Log: Debye temperature of Ir (fcc) as a function of share of Ir replaced by Co

Target for Ir (fcc): a Debye temperature of 447 K, within 4 K. I change the share of Ir replaced by Co and calculate each setting with PBEsol in GPAW. I can only run the calculations at 0, 25, 50, 75 and 100 %.

The first run, at 75 %, gives 492 K. Above target. One run is not enough to choose a direction, so next is 25 %, giving 458 K. The last two runs, joined by a straight line, point to about 9 %. The closest I can take is 0 %, which gives 449 K. This is within tolerance, so the search ends after three runs.